Let's find the biaxial strain in the (001) plane at which the volume per atom of FeAsS (P2_1/c) hits 13.36 Å³, within 0.03 Å³. We use the unnamed code with PBEsol for each run. The list of possible settings is short: -2.25, -1.5, -0.75 and 0 %. Nothing outside that list can be run.

We begin at 0 %, which gives 13.85 Å³. Here the physics tells us where to go: stretching a crystal usually gives it more volume. Our value is too high, so we step to -0.75 % and get 13.68 Å³.

From the last two runs, a linear estimate says about -2.16 %. We go to -2.25 %, as close as we can get, and the result is 13.35 Å³. That is within the tolerance of the target, so the search ends here.